## Mean nearest-neighbour distance of SrCu2O2 (I4_1/amd) as a function of biaxial strain in the (001) plane

We search for the biaxial strain in the (001) plane that brings the mean nearest-neighbour distance of SrCu2O2 (I4_1/amd) to 1.9768 Å. The tolerance is 0.0004 Å. All runs use PBE in VASP. The settings available for runs are -1.6, -0.8, 0, +0.8 and +1.6 %, and no others.

The first run, at 0 %, gives 1.9787 Å. This lies above the target. A second run at +0.8 % should show which way to go. It yields 1.9767 Å. This is within the tolerance of the target, 1.9768 Å. The search ends here, after two runs.